Which of 12 crystals that contain oxygen has a volume per atom of 15.7 Å³, within a tolerance of 0.5 Å³? To answer this, the volume per atom is computed for each candidate in turn with rVV10 in the unnamed plane-wave code.

Each candidate's mean atomic mass has been determined previously and is shown below.

```
candidate,mean atomic mass (u)
SeCO (R3m),35.7
AlGaO3 (Cmc2_1),28.9
CdGe2SnO5 (P3m1),50.7
CoHgPb2O4 (P4/mmm),92.2
CrH2O2 (Cmc2_1),17.2
Sr2TaBiO6 (Pmm2),66.1
NbPb2BiO6 (Pmm2),81.2
CrO2 (R3m),28.0
Cu2SO4 (Fddd),31.9
Pb2SO (Pmc2_1),115.6
ZnCuO2 (P4mm),40.2
ZnCuSn2O4 (P4/nmm),53.8
```

The choice of candidates rests on earlier findings for crystals that contain oxygen, according to which their mean atomic masses and volumes per atom mostly increase together.

1. The search begins with Pb2SO, for which the calculation gives 25.1 Å³.
2. This result is too high, so a crystal with a lower mean atomic mass is taken next: ZnCuSn2O4, whose mean atomic mass is 53.8 u. It gives 15.4 Å³.

With this value the search is complete, as this crystal meets the requirement.